Looking through crystals that contain gallium for the right band gap

Target: a band gap of 1.93 eV, within 0.20 eV, among 10 crystals that contain gallium. Each candidate is calculated separately with r2SCAN+rVV10 in the unnamed code. The geometries used here were relaxed with PBEsol first. Known mean atomic mass for all candidates:

```json
[
  {"candidate": "GaIn3AsN3", "structure": "P3m1", "mean atomic mass (u)": 66.4},
  {"candidate": "Sc3Ga2InN6", "structure": "Cm", "mean atomic mass (u)": 39.4},
  {"candidate": "Al2GaB2P5", "structure": "R3m", "mean atomic mass (u)": 30.0},
  {"candidate": "Y2AlGaO6", "structure": "R3", "mean atomic mass (u)": 37.1},
  {"candidate": "GaBiO3", "structure": "R32", "mean atomic mass (u)": 65.3},
  {"candidate": "Al2GaSb3", "structure": "P3m1", "mean atomic mass (u)": 81.5},
  {"candidate": "La2AlGaO6", "structure": "R-3", "mean atomic mass (u)": 47.1},
  {"candidate": "AlGa4SbAs4", "structure": "Cm", "mean atomic mass (u)": 72.7},
  {"candidate": "AlGaInSb2P", "structure": "C222_1", "mean atomic mass (u)": 81.0},
  {"candidate": "AlGaIn2O6", "structure": "R3", "mean atomic mass (u)": 42.2}
]
```

Past results on crystals that contain gallium point one way. A higher mean atomic mass usually comes with a smaller band gap, and that helps decide what to try.

The first run is for La2AlGaO6: 4.86 eV. That's too high, so next is a crystal with a higher mean atomic mass: AlGa4SbAs4, at 72.7 u. It gives 0.82 eV. The last two results, joined by a straight line, point to a mean atomic mass of about 65.7 u. Among the candidates left, GaBiO3 is nearest, with 65.3 u, and gives 1.78 eV. This result fits, so this crystal is the answer and the search ends.